To find the crystal among 13 crystals of three elements whose Debye temperature is 185.4 K, within 20.0 K, the candidates were calculated one by one with MACE at the MACE-MPA-0 level. The table below gives the mean nearest-neighbour distance for each candidate, taken from earlier calculations.

| candidate | mean nearest-neighbour distance (Å) |
|---|---|
| In2SeS (P4/nmm) | 2.83 |
| TaNbMo6 (P4/mmm) | 2.77 |
| HfWN (P3m1) | 2.17 |
| TiNiSi (P-62m) | 2.43 |
| NbW2Mo2 (Fmmm) | 2.73 |
| Y4P2Se3 (P-6m2) | 2.83 |
| Fe3NiPt (P2/c) | 2.52 |
| MgNb2S4 (Pnnm) | 2.49 |
| TaRu2W (Pmmm) | 2.75 |
| Y2C3N6 (C2/m) | 1.43 |
| GeSiC2 (P3m1) | 1.94 |
| Sr3Al2O6 (I4/mmm) | 2.05 |
| AlInO3 (R3c) | 1.95 |

Earlier results for crystals of three elements show that those with a larger mean nearest-neighbour distance mostly have a lower Debye temperature, and this trend was used to guide the choice of candidates. The search begins with TiNiSi, for which the calculation gives 522.5 K. The value is above the target, so the search moves to a candidate with a larger mean nearest-neighbour distance. This is In2SeS, whose mean nearest-neighbour distance is 2.83 Å, and it gives 189.1 K. Since this result lies within the tolerance, this crystal is the one being looked for, and the search was complete after two runs.